We want to find the strain along [001] under uniaxial stress at which the basal-plane Drude plasma energy of AlCo (CsCl type) reaches 3.84 eV, within 0.01 eV. We answer this with calculations using r2SCAN in the unnamed code. The runs are limited to -2, -1, +1 and +2 %.

The first result, at -2 %, is 3.87 eV.

The search started at one end of the range, and the result was too high. That leaves only the settings on one side. I chose -1 % for the next run. The result was 3.84 eV. This is within the tolerance of the target, so the search ends.